Finding the strain along [010] under uniaxial stress that gives Ge3PbO8 (C2/m) the wanted mean nearest-neighbour distance

I want to know at which strain along [010] under uniaxial stress the mean nearest-neighbour distance of Ge3PbO8 (C2/m) comes to 1.9160 Å, within 0.0009 Å. To find out, I run PET-OMat-S+D3(BJ) calculations in UPET. I can only run the calculation at the following settings: -1.6, -0.8, 0, +0.8 and +1.6 %.

I start with a run at +1.6 % and obtain 1.9341 Å. My result is too high at this point. Since stretching a crystal usually moves its atoms apart, the next setting should be +0.8 %. It gives 1.9330 Å. The direction was right and the step too small. At 0 %, further on, the value is 1.9296 Å. The last step went the right way but not far enough, so I go further, to -0.8 %. It gives 1.9228 Å. If I draw a straight line through the last two results, it meets the target near -1.60 %. I run the closest available setting, -1.6 %, and obtain 1.9162 Å. This is within the tolerance, so the search ends here.